Electronic permittivity among crystals of three elements

The question addressed here is which of 15 crystals of three elements has an electronic permittivity of 6.873, within 0.200. The electronic permittivity is calculated for one candidate at a time with PBE+D3(BJ) in Quantum ESPRESSO. The atomic positions and cell shapes were taken from earlier relaxations carried out with PBEsol.

Earlier calculations provide the band gap of each candidate, as listed in the following table.

```json
[
  {"candidate": "Si2N2O", "structure": "Cmc2_1", "band gap (eV)": 5.05},
  {"candidate": "Li3Cl2F", "structure": "I4/mmm", "band gap (eV)": 6.23},
  {"candidate": "KIO3", "structure": "R3m", "band gap (eV)": 2.20},
  {"candidate": "Be2TeSe", "structure": "P-4m2", "band gap (eV)": 1.80},
  {"candidate": "Cs2TeCl6", "structure": "Fm-3m", "band gap (eV)": 2.64},
  {"candidate": "SiGeO4", "structure": "Cmmm", "band gap (eV)": 3.12},
  {"candidate": "KBrO3", "structure": "R3m", "band gap (eV)": 3.59},
  {"candidate": "Al3InN4", "structure": "P3m1", "band gap (eV)": 1.48},
  {"candidate": "Na2BrCl", "structure": "P4/mmm", "band gap (eV)": 4.64},
  {"candidate": "LaClO", "structure": "P4/nmm", "band gap (eV)": 4.09},
  {"candidate": "Ca3CdO4", "structure": "Cmmm", "band gap (eV)": 2.74},
  {"candidate": "Al3As2P", "structure": "P3m1", "band gap (eV)": 1.37},
  {"candidate": "KClO3", "structure": "R3m", "band gap (eV)": 5.06},
  {"candidate": "Na3BrCl2", "structure": "P-6m2", "band gap (eV)": 3.99},
  {"candidate": "Na3Cl2F", "structure": "I4/mmm", "band gap (eV)": 5.01}
]
```

Prior results for crystals of three elements suggest that the electronic permittivity is mostly lower where the band gap is larger, and the search makes use of this relation. The first calculation concerns Cs2TeCl6 and yields an electronic permittivity of 3.330. This result is too low, so a crystal with a smaller band gap is taken next: Al3As2P, whose band gap is 1.37 eV. It gives 8.954. The last two results, taken along a straight line, suggest a band gap near 1.84 eV. Among those not yet calculated, Be2TeSe comes closest at 1.80 eV. Its result is 6.878. Accordingly, this is the crystal sought, and no further candidates need to be examined.